Goal: an in-plane stress of −0.375 GPa (within 0.090 GPa) for Sn (diamond), to be reached by adjusting the biaxial strain in the (111) plane. All runs used LDA in VASP 6.6.1. Settings available for the runs: -1, -0.5, +0.5 and +1 %. Nothing in between could be run.

First run at +0.5 %: 0.407 GPa. Since the value was too high and more stretching needs more tensile stress, the setting was moved to −1 %. That run gave −0.905 GPa. From a straight line through the last two points, the target lay at about −0.39 %. At −0.5 %, the nearest available setting, the result was −0.427 GPa. The result lay within the tolerance, so the search stopped there.

Runs, in the order made:

| strain (%) | in-plane stress (GPa) |
|---|---|
| 0.5 | 0.407 |
| −1 | −0.905 |
| −0.5 | −0.427 |